### Volume per atom and the pressure of SiC (zinc blende)

The goal is the volume per atom at which SiC (zinc blende) has a pressure of 8.6 GPa, to within 0.4 GPa. Runs use HSE06 in the unnamed code. Runs are only possible at the settings 9.667, 9.907, 9.976, 10.278, 10.284, 10.499, 10.593 and 10.901 Å³.

A first run at 10.499 Å³ yields −4.7 GPa. The value so far is too low. Since a smaller volume means a higher pressure, the next setting is 9.907 Å³, which gives 9.3 GPa.

The runs at 9.907 Å³ and 10.499 Å³ lie on either side of the target. A run at 10.278 Å³ in between gives 0.1 GPa. The target lies between the results at 9.907 Å³ and 10.278 Å³, so the next run is at 9.976 Å³. It gives 7.5 GPa. Between 9.907 Å³ and 9.976 Å³ there is no further setting, and the target 8.6 GPa lies between their results. Neither is within the tolerance. The closest result is 9.3 GPa, from 9.907 Å³. Interpolating linearly, the target would be met at about 9.934 Å³.